Finding the biaxial strain in the (001) plane that gives Ba2HfTiO6 (P4mm) a set volume per atom

Task: find the biaxial strain in the (001) plane at which the volume per atom of Ba2HfTiO6 (P4mm) reaches 13.18 Å³ within 0.02 Å³, using PET-OMAD-S calculations in UPET 0.3.1. The available settings are -3.6, -2.4, -1.2 and 0 %, and no others.

At 0 %: 13.56 Å³. Value too high. Since stretching a crystal usually gives it more volume, next: -2.4 %, giving 13.18 Å³. This meets the target: -2.4 % gives 13.18 Å³, after two runs.